### Searching among crystals of three elements for a chosen transverse speed of sound

We seek a crystal with a transverse speed of sound of 4.08 km/s, within 0.09 km/s, among 12 crystals of three elements. Each candidate is calculated in turn with MACE-MPA-0, using MACE 0.3.16.

The table below lists the volume per atom for each candidate. These values come from earlier calculations.

| candidate | volume per atom (Å³) |
|---|---|
| Co2Ni3O5 (R-3m) | 9.85 |
| Ti4NbN5 (I4/mmm) | 9.85 |
| Ni3RuSi8 (Cmmm) | 13.89 |
| La2CdSi (Amm2) | 28.96 |
| HfSO (P2_13) | 15.29 |
| MgCdO2 (P-4m2) | 14.46 |
| NiPd5Si3 (Amm2) | 14.02 |
| Sc2InCo (P4/mmm) | 18.91 |
| HfNb3C4 (Pmmn) | 11.59 |
| Zn2AgAu (P4/mmm) | 16.08 |
| Pd2SiGe (Pmm2) | 14.98 |
| WMo5C6 (Amm2) | 10.28 |

For crystals of three elements, the transverse speed of sound has mostly decreased as the volume per atom increased in earlier results. The choice of the next candidate follows this pattern.

The search starts with HfSO, which gives 2.71 km/s. Too low a value calls for a smaller volume per atom. The candidate Co2Ni3O5, with 9.85 Å³, is calculated next and gives 4.06 km/s. This is the crystal that was looked for. No further candidate needs to be examined.